Using VASP 6.6.1 with PBEsol, we searched for the biaxial strain in the (001) plane that brought the volume per atom of K2Te (antifluorite) to 43.7 Å³, within a tolerance of 0.1 Å³. Only the settings -2, -1, 0, +1 and +2 % were available for the calculations.

The first run, at +1 %, gave 44.8 Å³. The result was too high, so the next setting was taken on the side indicated by the relation that stretching a crystal usually gives it more volume. -1 % was then calculated, giving 43.7 Å³. The target of 43.7 Å³ was thus met within the tolerance, and no further runs were made.